At which strain along [1-100] under uniaxial stress does the transverse strain of AlBP2 (P3m1) reach 0.368 %, within 0.060 %? We answer this with PBEsol calculations in ABINIT. We can only run the calculation at the following settings: -3, -1.5, +1.5 and +3 %.

The starting run at -3 % comes out at 0.560 %. The current value is too high, and since a crystal that is stretched in one direction usually shrinks across it, we choose +1.5 % for the next run. It yields -0.247 %. Fitting a straight line through the last two results gives about -1.9 %. The next run is at -1.5 %, as close as we can get, and it gives 0.257 %. No available setting meets the target. The neighbouring settings -3 % and -1.5 % bracket 0.368 %, yet neither result is within the tolerance. We keep -1.5 % as the closest, with 0.257 %, and note that a straight line between the two results crosses 0.368 % at about -2.0 %.

For reference, all of these runs are collected here in the order they were carried out.

\begin{tabular}{lr}
\hline
strain (\%) & transverse strain (\%) \\
\hline
-3 & 0.560 \\
1.5 & -0.247 \\
-1.5 & 0.257 \\
\hline
\end{tabular}